The aim is the strain along [0001] under uniaxial stress giving Ga2O3 (R-3c) a band gap of 2.801 eV, within 0.007 eV, found by PW91 calculations in ABINIT 10.8.3. The crystal structures were relaxed beforehand with PBEsol. The runs are restricted to -2, -1, 0, +1 and +2 %.

A first calculation at 0 % yields 2.756 eV. The value is too low, and one run does not show which way to go, so -1 % is tried next: 2.786 eV. The last step went the right way but not far enough, so -2 % is next, giving 2.803 eV. This is within the tolerance of the target, and the search ends.